**Searching crystals of space group C222 for a chosen density**

Which of 12 crystals of space group C222 has a density of 7.3 g/cm³, within 0.1 g/cm³? We calculate the density with r2SCAN in VASP, one candidate at a time.

We already have the mean atomic mass for all candidates, as listed below.

<table>
<tr><th>candidate</th><th>mean atomic mass (u)</th></tr>
<tr><td>Cd3Te2Se</td><td>112</td></tr>
<tr><td>HfTi3O8</td><td>38</td></tr>
<tr><td>Ti3TaSi8</td><td>46</td></tr>
<tr><td>Zr3TaSi8</td><td>57</td></tr>
<tr><td>Hf3TaSi8</td><td>78</td></tr>
<tr><td>NiPdSn8</td><td>111</td></tr>
<tr><td>HfW3O8</td><td>72</td></tr>
<tr><td>HfSn3O8</td><td>55</td></tr>
<tr><td>AlIn4BBi4P2</td><td>116</td></tr>
<tr><td>AuSn8Sb</td><td>127</td></tr>
<tr><td>TiTaSi3Ge</td><td>64</td></tr>
<tr><td>SrCa3Si8</td><td>36</td></tr>
</table>

For crystals of space group C222, a higher mean atomic mass has mostly gone together with a higher density in earlier results, and this helps us decide which candidate to try.

The first candidate is HfTi3O8, with a density of 5.2 g/cm³. That is too low. Moving to a higher mean atomic mass, we take HfW3O8, whose mean atomic mass is 72 u. Its result is 10.4 g/cm³. Drawing a straight line through the previous two points, the target should be near a mean atomic mass of 52 u. The nearest remaining candidate is HfSn3O8, at 55 u, which gives 6.7 g/cm³. From a linear estimate, a mean atomic mass of about 58 u should hit the target. Of the remaining crystals, Zr3TaSi8 is closest at 57 u, and its result is 5.9 g/cm³. The result for Zr3TaSi8 moved away from the target, against the rule of thumb. So the mean atomic mass is not all that counts. The search goes on. Since the result is below the target, we look for a higher mean atomic mass. TiTaSi3Ge, at 64 u, gives 7.3 g/cm³. The search ends here, as this crystal matches what we were looking for.